At which biaxial strain in the (0001) plane does Si3GeO8 (P3) have a band gap of 7.34 eV, within 0.01 eV? This is determined with PBE0@PBE calculations in GPAW. All structures had been relaxed with PBEsol before these calculations. The answer must come from runs at -2.4, -1.2, 0, +1.2 and +2.4 %, since these are the only settings that can be computed.

The search begins at -2.4 %, with a result of 7.48 eV. The first run already used a setting at the end of the range, and its value came out too high. That leaves only the settings on one side of it, so the next run uses -1.2 %. It gives 7.45 eV. From a straight line through the last two points, the target lies near +3.2 %. At +2.4 %, the nearest setting, the result is 7.34 eV. The result lies within the tolerance, and no further runs are needed.